The share of As replaced by Sb is to be found at which AlAs (zinc blende) has a volume per atom of 28.247 Å³, within 0.300 Å³. Calculations are done with PBE in Quantum ESPRESSO 7.5. Only the settings 0, 25, 50, 75 and 100 % can be used for runs.

First, 50 % is tried, giving 26.714 Å³. The value is too low, and the direction to go is not yet clear. A second run at 100 % gives 30.121 Å³. The last two runs, joined by a straight line, point to about 72 %. At 75 %, the nearest available, 28.385 Å³ is obtained. This is close enough to the target. The search was completed in three runs.

For reference, the runs are tabulated below in the order in which they were made.

| share replaced (%) | volume per atom (Å³) |
|---|---|
| 50 | 26.714 |
| 100 | 30.121 |
| 75 | 28.385 |